The question was which of these 11 crystals of space group P6_3/mmc has an elastic constant C33 of 54.3 GPa, give or take 10.0 GPa. I ran the candidates one by one with PET-OMat-S in UPET. Below is what earlier calculations give for the mean nearest-neighbour distance of each candidate.

```
candidate  mean nearest-neighbour distance (Å)
Nb2AlN                                   2.368
Na3P                                     2.890
TiNb2C                                   2.401
Li2Pt                                    2.513
Hf4AlN3                                  2.336
Hf2AlN                                   2.422
Nb2BP                                    2.369
AlMo4C3                                  2.211
MgCrN2                                   2.030
Li3As                                    2.550
PrCdAu                                   3.011
```

Earlier results help here. For crystals of space group P6_3/mmc, those with a larger mean nearest-neighbour distance mostly show a lower elastic constant C33. So the mean nearest-neighbour distance guides the search.

The first run was for Li3As. It gave an elastic constant C33 of 96.7 GPa.

That is too high, so I picked a crystal with a larger mean nearest-neighbour distance: Na3P, at 2.890 Å. It gave 56.6 GPa.

This one fits, so I stopped here.